**Finding a crystal with a set maximum zone-centre phonon frequency without LO shift among crystals that contain gallium**

The task is to find which of 8 crystals that contain gallium has a maximum zone-centre phonon frequency without LO shift of 610 cm⁻¹, within 10 cm⁻¹. The maximum zone-centre phonon frequency without LO shift is calculated one candidate at a time with PBEsol in VASP.

The table below gives the mean atomic mass of each candidate, which was known in advance.

| candidate | mean atomic mass (u) |
|---|---|
| GaAlSb2 (P2/m) | 85.06 |
| Ga4As3P (P-43m) | 66.83 |
| GaIn3P4 (I-43m) | 67.26 |
| LiGa2Pt (Heusler) | 85.37 |
| ScAl2GaN4 (P3m1) | 28.08 |
| AlGaNiPd (P4mm) | 65.45 |
| Ga3As2P (Imm2) | 65.00 |
| ScGaIn2O6 (R3) | 44.03 |

Among crystals that contain gallium, a higher mean atomic mass has mostly gone with a lower maximum zone-centre phonon frequency without LO shift in earlier results. I used that to guide the choice.

I started with GaIn3P4, which gives 302 cm⁻¹. The value is too low. Going to a lower mean atomic mass leads to ScAl2GaN4 at 28.08 u, which gives 770 cm⁻¹. Drawing a straight line through the last two points, the target should lie near a mean atomic mass of 41.47 u. The closest remaining candidate is ScGaIn2O6 at 44.03 u, which gives 617 cm⁻¹. This crystal is the answer, since its result is within the tolerance of the target.